**TaP (I4_1md): biaxial strain in the (100) plane required for a target strain normal to the plane**

Calculations with SCAN in VASP 6.6.1 determine at which biaxial strain in the (100) plane the strain normal to the plane of TaP (I4_1md) reaches 1.130 % within 0.200 %. Calculations are available only at -3, -1.5, +1.5 and +3 %.

A first run at +1.5 % gives -1.241 %. Because a crystal that is stretched in a plane usually gets thinner across it, a value that is too low calls for -3 %. This gives 2.683 %. A linear estimate from the last two runs puts the target at about -1.2 %. The nearest setting available is -1.5 %, which gives 1.270 %. This lies within tolerance, so the search stops after three runs.